The question is which of 8 crystals of space group R3m that contain oxygen reaches a formation energy of -2.74 eV/atom within 0.06 eV/atom. Each candidate gets its own HSE06 calculation in the unnamed code.

The mean nearest-neighbour distance of each candidate is known from earlier calculations:

```
candidate,mean nearest-neighbour distance (Å)
ZnO,1.9777
CdO,2.1941
ScSbO3,2.0013
KNbO3,2.0488
LaSbO3,2.0360
MgGaInO4,1.9830
HgO,2.2275
MgO,1.9726
```

Among crystals of space group R3m that contain oxygen, a larger mean nearest-neighbour distance has mostly gone with a higher formation energy in earlier results, so I let that guide which candidate to try.

For ZnO, the first candidate, I get -1.54 eV/atom. Too high, so I move to a smaller mean nearest-neighbour distance and pick MgO (1.9726 Å). The result is -2.70 eV/atom. The result is close enough to -2.74 eV/atom, which makes this the crystal I was after.